Runs with r2SCAN0 in VASP determine the biaxial strain in the (010) plane at which TiSnPb2O6 (Pmm2) has a minimum direct gap of 4.05 eV, within 0.01 eV. The calculations use crystal structures relaxed beforehand with another method, PBE. Runs are possible at 0, +0.5, +1 and +1.5 % only.

The initial setting is 0 %, and the result is 4.19 eV. The first result, from a setting at the end of the range, lies above the target. The remaining settings all lie on one side, and the search picks +1 % from them. This run returns 4.09 eV. A linear estimate from the last two runs puts the target near +1.40 %. The run at +1.5 %, the closest setting available, gives 4.04 eV. The value falls within the tolerance of the target, which ends the search.